The task is to find, among 14 crystals that contain cadmium, a crystal whose volume per atom is 8.77 Å³, within 0.90 Å³. Each candidate is calculated in turn with PBEsol as implemented in Quantum ESPRESSO. The table below lists the known mean atomic mass of every candidate.

```
candidate	structure	mean atomic mass (u)
Be3CdO4	Amm2	25.4
ZrCdSeO2	P4/mmm	62.9
BaCdFeH6	F-43m	34.6
HgCdTe2	R-3m	142.1
ZnCd2Te2Se	P3m1	104.1
Cd6Te5S	P-4m2	112.0
MgAlGa3CdO8	R3m	35.8
CdAg2Sn	Pm	111.7
Cd2AsCl	R3m	83.8
Cd4HgSe5	I-4m2	104.5
Cs2CdS2O6	R-3m	48.9
NbCd2SbAs4	Pmm2	92.4
ZnCd5Te6	P31m	116.1
ZnCd2Se3	P3m1	87.9
```

Among crystals that contain cadmium, a higher mean atomic mass has mostly gone together with a larger volume per atom in earlier results, and the choice of candidates is guided by this.

The first candidate is ZnCd2Se3, with a volume per atom of 26.21 Å³. With the result above the target, we continue with Be3CdO4, whose mean atomic mass is lower at 25.4 u. It gives 9.38 Å³. No further crystals need to be examined, since this one meets the target within the tolerance.